Which pressure brings the lattice parameter a of CdPbTe2 (P3m1) to 4.498 Å, within 0.005 Å? LDA calculations in Quantum ESPRESSO are made at several settings to find out. The available settings are limited to 0, 0.5, 1, 1.5 and 2 GPa.

The search starts at 1.5 GPa, which gives 4.444 Å. It is known that pressure usually shortens the lattice parameters. The value so far being too low, 0.5 GPa was chosen next and gave 4.498 Å. The value is close enough to the target, so no further run is needed. The search took two runs.